At what thickness of a film with (110) faces does TiC (rock salt) reach a mean nearest-neighbour distance of 2.1210 Å, to within 0.0040 Å? I run PET-OMat-S calculations in UPET 0.3.1 to answer that. The available runs cover 6.1, 9.2, 12.3 and 15.3 Å, with nothing in between.

I start at 6.1 Å and get 2.0378 Å.

A value below the target came from the very first run, which used an extreme setting. Only the settings on the opposite side are left, and 9.2 Å is tried next, giving 2.0867 Å.

The step helps but falls short, so 12.3 Å is next. It gives 2.1077 Å.

The last step goes the right way but not far enough, so I move on to 15.3 Å. It gives 2.1198 Å.

This meets the target 2.1210 Å within the tolerance, so no further runs are needed.

I put all the runs described so far into the following table, in the order I made them.

| thickness (Å) | mean nearest-neighbour distance (Å) |
|---|---|
| 6.1 | 2.0378 |
| 9.2 | 2.0867 |
| 12.3 | 2.1077 |
| 15.3 | 2.1198 |